# A crystal with the target formation energy among crystals of 5 elements

Which of 11 crystals of 5 elements has a formation energy of -0.346 eV/atom, within 0.070 eV/atom? To answer this, I calculated the formation energy of one candidate after another with r2SCAN in GPAW. From earlier calculations, I have the following values of mean nearest-neighbour distance for the candidates.

```
candidate,mean nearest-neighbour distance (Å)
Cd2Cu3AgGe2Te8 (C2),2.618
Li2HgSiTeSe3 (Cc),2.424
Ti2Ta2NbVC6 (Amm2),2.142
KSrCO3F (P-6m2),1.827
KCdCO3F (P-6m2),1.755
ZnAg2GeSe2S2 (Fmm2),2.370
Hf4TiTaNb2Si8 (Cmmm),2.628
Bi2Sb2Te4SeS (Cm),2.857
GaAgHg2Se2S2 (Fmm2),2.438
ZrWSn2Se4S4 (P2),2.524
ZnCdCu4Ge2Se8 (Amm2),2.420
```

To choose among the candidates, I relied on earlier results for crystals of 5 elements: in these, the formation energy is mostly higher where the mean nearest-neighbour distance is larger.

1. Starting with ZrWSn2Se4S4, I obtain -0.715 eV/atom.
2. Since the result falls short of the target, the next candidate has a larger mean nearest-neighbour distance. I took Hf4TiTaNb2Si8 (2.628 Å) and obtained -0.390 eV/atom.

The search therefore ends here, with this crystal as the one sought.